Objective: identify which of 11 crystals that contain arsenic has an effective electron mass of 0.25 mₑ, within 0.03 mₑ. The effective electron mass is calculated for one candidate at a time with PBEsol in VASP 6.6.1. The minimum direct gap of each candidate, known from earlier calculations, is listed below.

| candidate | structure | minimum direct gap (eV) |
|---|---|---|
| MgZnAs2O7 | C2 | 2.72 |
| Al2AsP | F-43m | 1.29 |
| Ga4InAs3P2 | R3m | 0.54 |
| Al4Sb3As | Amm2 | 0.43 |
| BaCdAsF | P4/nmm | 0.89 |
| AgAsF4 | Pmn2_1 | 2.25 |
| Fe2SbAsS2 | P-1 | 0.65 |
| AlB2As3 | Imm2 | 0.64 |
| GaB4As5 | Cm | 0.63 |
| PbAs2O6 | P-31m | 2.59 |
| Rb4ZnAsP | R3m | 0.84 |

For crystals that contain arsenic, earlier results indicate that minimum direct gap and effective electron mass mostly rise together: a larger minimum direct gap goes with a larger effective electron mass. This relation is used to select candidates.

The first candidate is PbAs2O6. Its effective electron mass is 0.35 mₑ.

The value is too high. Al2AsP, with its smaller minimum direct gap of 1.29 eV, is calculated next and yields 0.31 mₑ.

Since the value exceeds the target, the search moves to a smaller minimum direct gap. BaCdAsF, at 0.89 eV, gives 0.25 mₑ.

The value lies within the tolerance around the target of 0.25 mₑ, so this crystal is the one sought.